Target: a mean nearest-neighbour distance of 2.72 Å, within 0.03 Å, among 9 crystals that contain sodium. Each candidate is calculated in turn with PET-OMAD-S in UPET 0.3.1. The candidates, with their known mean atomic mass:

```
candidate              mean atomic mass (u)
NaAgCl2 (R-3m)                        50.44
NaBiTe2 (R3m)                        121.79
Na2TiO3 (C2/c)                        23.64
NaLaTa2O6 (P4/mmm)                    61.98
Na4HF3 (Pm-3m)                        18.75
NaYO2 (R-3m)                          35.97
NaAlH4 (I4_1/a)                        9.00
NaLiSe (half-Heusler)                 36.30
Na2Cd3Se4 (P-43m)                     77.68
```

The choice was guided by earlier results for crystals that contain sodium: where the mean atomic mass is higher, the mean nearest-neighbour distance is mostly larger as well.

NaYO2 is calculated first. Its mean nearest-neighbour distance comes out as 2.34 Å.

Below target, so the next candidate has a higher mean atomic mass: Na2Cd3Se4 at 77.68 u, giving 2.70 Å.

This crystal matches the target, so the search is stopped. Total: two runs.